We look among 11 crystals that contain aluminium for one whose elastic constant C33 equals 239 GPa to within 10 GPa. Each candidate in turn receives a SevenNet-l3i5 calculation in SevenNet 0.13.0.

The following table gives, for every candidate, the formation energy known from earlier calculations.

| candidate | formation energy (eV/atom) |
|---|---|
| SrZrAl2O6 (P4/mmm) | −2.9002 |
| La2ScAlO6 (R3) | −3.1875 |
| AlIn3Bi2P2 (R3m) | −0.0341 |
| ScAlN2 (P3m1) | −1.4681 |
| Al5Co2Cu3 (P4/mmm) | −0.3918 |
| Na2AlBSe4 (I-4) | −0.7831 |
| SrAl2PbO6 (P4/mmm) | −2.2080 |
| ScAlO3 (R-3) | −3.2152 |
| CaAl2C2 (P-3m1) | −0.2833 |
| ScAl5N6 (R3) | −1.4633 |
| LaYAl2O6 (P4/mmm) | −3.2472 |

The choice of the next candidate follows a trend seen in earlier results for crystals that contain aluminium: a higher formation energy mostly comes with a lower elastic constant C33. We take CaAl2C2 first and obtain an elastic constant C33 of 228 GPa. Since the result falls short of the target, the next candidate has a lower formation energy. We take Al5Co2Cu3 (−0.3918 eV/atom) and find 141 GPa. The result for Al5Co2Cu3 moves away from the target, against the rule of thumb, so the formation energy is not all that counts. We continue the search. Since the result falls short of the target, the next candidate has a lower formation energy. We take ScAlN2 (−1.4681 eV/atom) and find 195 GPa. A linear estimate from the last two results places the target near a formation energy of −2.3451 eV/atom. We take SrAl2PbO6, the closest of those left at −2.2080 eV/atom, and obtain 234 GPa. With this crystal the search reaches its goal. It takes four runs in all.